Problem: at which share of Sn replaced by Ti does the density of GeSn3O8 (C2/m) reach 6.7 g/cm³, within 0.1 g/cm³? Calculations with PBEsol in VASP answer this. Only the following settings are available for calculation: 0, 33.3, 66.7 and 100 %.

The first run, at 100 %, gives 4.7 g/cm³. The first run used a setting at one end of the range, and its value was too low. Only settings on one side remain, so the next run uses 66.7 %. It gives 5.4 g/cm³. From the last two runs, a straight line puts the target near 5 %. Taking the closest setting, 0 %, gives 6.7 g/cm³. This meets the target 6.7 g/cm³ within the tolerance. The search ends, having taken three runs.